The task is to pick out, among 12 crystals of space group R-3m, one with a band gap of 5.6 eV, within 0.2 eV. Each candidate is calculated in turn with G0W0@PBE in VASP. The structures themselves were not optimized in this step but had already been relaxed with PBEsol.

The following table gives the known mean atomic mass for every candidate.

| candidate | mean atomic mass (u) |
|---|---|
| TiCdN2 | 47 |
| LiSbTe2 | 96 |
| NaIF2 | 47 |
| LiInO2 | 38 |
| NaCoO2 | 28 |
| NaYS2 | 44 |
| MgSnN2 | 43 |
| NaYSe2 | 67 |
| MgO2 | 19 |
| SiSn | 73 |
| Rb2KAu3Sb2 | 131 |
| CsKCl2 | 61 |

For crystals of space group R-3m, previous calculations show that those with a higher mean atomic mass usually have a smaller band gap, and the search makes use of this trend.

1. The search starts with NaCoO2, which gives 1.9 eV.
2. That is too low, so the next candidate should have a lower mean atomic mass: MgO2, with 19 u. It gives 5.5 eV.

The result sits close enough to the target to settle the matter, and the search ends with this crystal after two runs.